We ask which of 11 crystals of space group I-4 has a minimum direct gap of 2.06 eV, within 0.20 eV, and calculate the minimum direct gap one candidate at a time with LDA in CP2K. Each candidate already has a calculated mean nearest-neighbour distance, shown in the table.

```
candidate   mean nearest-neighbour distance (Å)
GaNO4                                      1.45
ZnGa2Te4                                   2.62
YInAg2Se4                                  2.60
Si4SnC5                                    1.90
ZnCuAgGeS4                                 2.27
Si9Ge                                      2.34
In2HgTe4                                   2.79
AlGaAg2Te4                                 2.64
YInAg2S4                                   2.48
BNO4                                       1.38
GaInCu2S4                                  2.28
```

The search draws on earlier results for crystals of space group I-4, in which the minimum direct gap is mostly smaller where the mean nearest-neighbour distance is larger.

1. We begin with GaNO4, which gives 5.04 eV.
2. Since the value lies above the target, we choose a larger mean nearest-neighbour distance and calculate ZnCuAgGeS4 (2.27 Å), which gives 0.35 eV.
3. From a linear estimate, the target lies at a mean nearest-neighbour distance of about 1.97 Å. Among the candidates left, Si4SnC5 is closest with 1.90 Å, giving 2.12 eV.

It is the crystal the search is after, so no further candidate is checked.